For InSbTe3 (single layer), the share of In replaced by Ga required for a lattice parameter a of 4.136 Å within 0.007 Å is located by successive LDA runs in SIESTA. Calculations are available only at the following settings: 0, 33.3, 66.7 and 100 %.

The search starts at 33.3 %, giving 4.183 Å. Too high. To determine the trend, a second run is made at 0 %, yielding 4.221 Å. From a straight line through the last two runs, the target lies at about 74 %. The run at 66.7 %, the closest available setting, gives 4.139 Å. The target of 4.136 Å is thus reached within tolerance after three runs.